Determination of the pressure at which Pb6SeS5 (C2/m) attains a prescribed lattice parameter a

For Pb6SeS5 (C2/m), the pressure is sought at which the lattice parameter a amounts to 13.024 Å, with a tolerance of 0.020 Å. Calculations with PBEsol in VASP serve to find it. The settings open to calculation are restricted to 0, 2, 4 and 8 GPa.

The starting point is 8 GPa, for which 12.797 Å is found.

Because the current result is too low and pressure usually shortens the lattice parameters, the search proceeds to 4 GPa. The value found there is 13.010 Å.

This value lies within the tolerance of the target, so the search is concluded after two runs.